**A search over crystals of space group Fm-3m for a chosen mean nearest-neighbour distance**

The task is to find, among 12 crystals of space group Fm-3m, a crystal whose mean nearest-neighbour distance is 2.61 Å to within 0.02 Å. Each candidate is calculated in turn with RPBE, using VASP 6.6.1. To guide the choice, the table below lists the mean atomic mass of each candidate, which is already known.

| candidate | mean atomic mass (u) |
|---|---|
| NiCu6Pt | 79.38 |
| SrCaTi2O6 | 31.94 |
| Sr2CuWS6 | 61.50 |
| Cs2TaVS6 | 69.01 |
| Cs2TaBiS6 | 84.81 |
| Sr2CuWO6 | 51.86 |
| BaSrHf2O6 | 67.79 |
| AlW3 | 144.63 |
| SrTi2PbO6 | 48.65 |
| Sr2CuWSe6 | 89.65 |
| W3Mo | 161.87 |
| CuW3 | 153.77 |

The choice of candidates is guided by earlier results for crystals of space group Fm-3m, in which a higher mean atomic mass mostly comes with a larger mean nearest-neighbour distance.

We start with CuW3, whose mean nearest-neighbour distance comes out as 2.71 Å.

Too high. A crystal with a lower mean atomic mass should bring us closer, so we try AlW3 with 144.63 u, which gives 2.74 Å.

The result for AlW3 moved away from the target, against the rule of thumb, so the mean atomic mass is not all that counts. We continue the search. Since we are above the target, the next candidate should have a lower mean atomic mass. We choose Sr2CuWSe6, whose mean atomic mass is 89.65 u, and get 2.74 Å.

The result lies above the target. Following the rule of thumb, we pick a crystal whose mean atomic mass is lower, namely BaSrHf2O6 (67.79 u), and obtain 2.27 Å.

A straight line through the last two results puts the target at a mean atomic mass of about 83.60 u. Of the candidates left, Cs2TaBiS6 is closest, at 84.81 u. It gives 2.75 Å.

From the last two results, a linear estimate gives a mean atomic mass of roughly 79.85 u. Among the candidates left, NiCu6Pt is nearest with 79.38 u. The result is 2.62 Å.

This crystal is therefore the one we were looking for, and the search ends here.